**Density across crystals that contain tellurium: finding a suitable candidate**

Among 12 crystals that contain tellurium, we want the one whose density lies within 0.090 g/cm³ of 6.260 g/cm³. We calculate the density for one candidate at a time with PBE, using VASP.

We already have the mean atomic mass for all candidates, as listed here.

\begin{tabular}{lr}
\hline
candidate & mean atomic mass (u) \\
\hline
Ga2TeS2 (I4\_1md) & 66.2 \\
Zn2TeS (P-4m2) & 72.6 \\
Cd4Hg2TeS5 (P3m1) & 94.9 \\
BiSb3Te5Se (Cm) & 129.1 \\
ZnBeTeSe (R3m) & 70.2 \\
ZnCd3Te3Se (R3m) & 108.0 \\
BaCoSnTe4 (I-4) & 117.9 \\
Mn2TeSe (P-6m2) & 79.1 \\
LaTe (NiAs type) & 133.3 \\
Mg4Te3Se (Cm) & 69.9 \\
Sc2Sb2Te3Se3 (Pm) & 95.3 \\
Mg3Cd4Te6Se (R3m) & 97.7 \\
\hline
\end{tabular}

For crystals that contain tellurium, previous results indicate that the density mostly rises with the mean atomic mass: a higher mean atomic mass tends to mean a higher density. The choice of candidate follows this trend. Run 1: Ga2TeS2, giving 4.071 g/cm³. The result falls short, so we pick BiSb3Te5Se, with a higher mean atomic mass of 129.1 u. Its result is 6.310 g/cm³. Target met: BiSb3Te5Se gives 6.310 g/cm³.